# On the strain along [100] under uniaxial stress required for a specified volume per atom in TaNbAsP (Imm2)

The question considered here is which strain along [100] under uniaxial stress brings the volume per atom of TaNbAsP (Imm2) to 16.92 Å³, to within 0.01 Å³. It is answered by calculations in CP2K with PBE. Runs were possible at -1, 0, +1 and +2 % only, and the discussion below is confined to these settings.

A first run is made at +2 %, yielding 16.98 Å³. At 0 %, the calculation gives 16.85 Å³. This setting was selected because the preceding value was too high and because stretching a crystal usually gives it more volume.

The straight line defined by the last two results crosses the target at roughly +1.1 %. The run at +1 %, the nearest setting, gives 16.91 Å³. With this result, the target of 16.92 Å³ is met within the tolerance, and the search concludes after three runs.